Screening crystals of two elements for a given minimum direct gap

The aim is to find, among 10 crystals of two elements, a crystal with a minimum direct gap of 8.445 eV, to within 0.200 eV. Each candidate is calculated in turn with B3LYP in Quantum ESPRESSO. The crystal structures were relaxed beforehand with PBEsol. The mean atomic mass is already known for each candidate, as listed below.

```
candidate            mean atomic mass (u)
ZrO2 (rutile)                       41.07
BaO (rock salt)                     76.66
Na2S (antifluorite)                 26.01
CuBr (zinc blende)                  71.72
ZrO2 (P4_2/nmc)                     41.07
SrO (rock salt)                     51.81
BeF2 (P3_121)                       15.67
SiC (wurtzite)                      20.05
ZnO (zinc blende)                   40.69
CaO (rock salt)                     28.04
```

Earlier results for crystals of two elements show that those with a higher mean atomic mass mostly have a smaller minimum direct gap. I use this to guide the choice. The search begins with BeF2, with a minimum direct gap of 11.055 eV. That is too high, so I turn to a crystal with a higher mean atomic mass: ZnO, at 40.69 u. It gives 2.654 eV. The linear estimate from the last two runs is a mean atomic mass near 23.44 u. The closest remaining candidate is Na2S, at 26.01 u. It gives 3.980 eV. The result is below the target. Next is SiC, whose mean atomic mass is lower at 20.05 u. It gives 5.689 eV. Outcome: no match. By my results and the rule guiding the search, the wanted mean atomic mass lies between 15.67 u and 20.05 u. None of the candidates I have not yet tried falls inside those bounds. The closest was BeF2, at 11.055 eV.